Problem: at which biaxial strain in its plane does the mean nearest-neighbour distance of NbSeS (single layer) reach 2.5306 Å, within 0.0008 Å? I answer this with PBE calculations in GPAW 26.7.0. Runs are only possible at -1, -0.5, 0, +0.5 and +1 %.

Starting at 0 %, I get 2.5228 Å.

+1 % is the next setting I try, because the value is too low and stretching a crystal usually moves its atoms apart. It yields 2.5311 Å.

That is close enough to the target of 2.5306 Å, and I stop.